**Determination of the pressure required for a given mean nearest-neighbour distance of TaNb4Ru5 (P2/m)**

Calculations with PBEsol, carried out in GPAW 26.7.0, are used to find the pressure at which TaNb4Ru5 (P2/m) has a mean nearest-neighbour distance of 2.619 Å, to within 0.001 Å. At settings other than 0, 2.5, 5 and 7.5 GPa, no runs could be done.

Starting at 0 GPa, one obtains 2.627 Å. It is known that pressure usually brings the atoms closer together. With the current value too high, the search therefore moves to 5 GPa, where the result is 2.612 Å. By a linear estimate based on the last two runs, the target lies at about 2.7 GPa. The next run is therefore at 2.5 GPa, with the result 2.619 Å. With this value the tolerance is met, and the search is complete.